# A crystal with a wanted Debye temperature among crystals with the zinc-blende structure

Problem: which of 8 crystals with the zinc-blende structure has a Debye temperature of 404 K, within 20 K? The Debye temperature is calculated for one candidate at a time with PBE+D3(BJ) in CP2K. Earlier calculations give the following values of mean nearest-neighbour distance for the candidates.

```
candidate  mean nearest-neighbour distance (Å)
AgBr                                      2.70
AlAs                                      2.46
InN                                       2.18
AlN                                       1.89
InAs                                      2.65
GaN                                       1.96
CdSe                                      2.66
AgS                                       2.44
```

Here we rely on earlier results for crystals with the zinc-blende structure, in which a larger mean nearest-neighbour distance mostly goes together with a lower Debye temperature.

A first calculation on AlN returns 929 K.

Too high, then. Next is AlAs, whose mean nearest-neighbour distance of 2.46 Å is larger, and it yields 390 K.

This is the crystal we were looking for, so the search ends.